We are looking for a crystal with a formation energy of −1.2978 eV/atom, within 0.0500 eV/atom, among 15 crystals that contain tantalum. The formation energy of each candidate is calculated with PBE in GPAW, one by one.

Previous calculations provide a starting point: the mean nearest-neighbour distance of each candidate, shown here.

| candidate | mean nearest-neighbour distance (Å) |
|---|---|
| TaAlO4 (C2/m) | 1.884 |
| TaNbN2 (P-6) | 2.088 |
| Ta2PtWSi2Ge2 (Pm) | 2.540 |
| TaNiSi2Ge2 (F222) | 2.700 |
| Ta3Si (Pm-3n) | 2.640 |
| HfTaNb2C4 (P-6m2) | 2.160 |
| HfTaN2 (P-6m2) | 2.230 |
| TiTaAl3Ag (Amm2) | 2.756 |
| TaV2W (Heusler) | 2.707 |
| TaNb5N6 (P-6m2) | 2.208 |
| TiTa7 (P2/m) | 2.860 |
| Ta2PtWGe4 (Pm) | 2.590 |
| TaNbS5 (Amm2) | 2.392 |
| Cs2TaNbS6 (Fm-3m) | 2.669 |
| TaNbNi6 (Pmm2) | 2.535 |

The choice is guided by a pattern seen earlier in crystals that contain tantalum. Those whose mean nearest-neighbour distance is larger mostly have a higher formation energy.

First up is TaNiSi2Ge2, and its formation energy is 0.0251 eV/atom.

The result is above the target, so we turn to a crystal with a smaller mean nearest-neighbour distance, namely HfTaN2 (2.230 Å), which gives −1.3309 eV/atom.

That settles it: this crystal is the one we were after.